A search was made for the biaxial strain in the (001) plane at which the band gap of ScAl2GaN4 (P-42m) equals 3.54 eV to within 0.01 eV, using r2SCAN as implemented in GPAW. The crystal structures used in these calculations had previously been relaxed with PBEsol. Only the settings 0, +1.2, +2.4 and +3.6 % can be examined, as the runs are restricted to these values.

The search begins at 0 %, where the value is 3.59 eV. With the first run placed at one end of the range of settings and its result too high, the remaining candidates all lay on one side, and the following run, at +1.2 %, gave 3.54 eV. This lies within the tolerance, and the search ended there.